**A search among crystals that contain aluminium for a target formation energy**

Calculations with PET-MAD-S 1.6 in UPET are used to find, among 12 crystals that contain aluminium, a crystal with a formation energy of -1.8000 eV/atom, within 0.0600 eV/atom. The candidates are treated one at a time. The following table lists the mean nearest-neighbour distance of the candidates, taken from earlier calculations.

| candidate | mean nearest-neighbour distance (Å) |
|---|---|
| AlAgTe2 (R-3m) | 2.89 |
| Al12SbAs8P3 (Cm) | 2.43 |
| Th3Al2GaRh3 (Amm2) | 2.78 |
| LaAlAsP (Pmm2) | 2.63 |
| Al5Cu (P-3m1) | 2.69 |
| Sc3Al2N5 (C2/m) | 2.07 |
| Al3Pd2 (P-3m1) | 2.52 |
| AlTlCl4 (I4/mcm) | 2.51 |
| Zn2Al3 (Immm) | 2.79 |
| Y3Al2InN6 (P3m1) | 2.07 |
| Al2Cu (P4/mmm) | 2.49 |
| AlGa2InSbAs3 (Pm) | 2.50 |

For crystals that contain aluminium, previous results suggest that the mean nearest-neighbour distance and the formation energy tend to rise together: those with a larger mean nearest-neighbour distance mostly have a higher formation energy. This serves as a guide in the present search. Starting with AlTlCl4, the calculated formation energy is -1.5114 eV/atom. This value is too high, so a crystal with a smaller mean nearest-neighbour distance is considered next: Al12SbAs8P3, whose mean nearest-neighbour distance is 2.43 Å. It gives -0.5988 eV/atom. The value obtained for Al12SbAs8P3 moved in the wrong direction, indicating that the mean nearest-neighbour distance is not all that governs the result. To lower the result, a candidate with a smaller mean nearest-neighbour distance is selected, namely Sc3Al2N5 (2.07 Å). It yields -1.8294 eV/atom. The deviation from the target lies within the tolerance. This crystal is accordingly the one sought, found after three runs.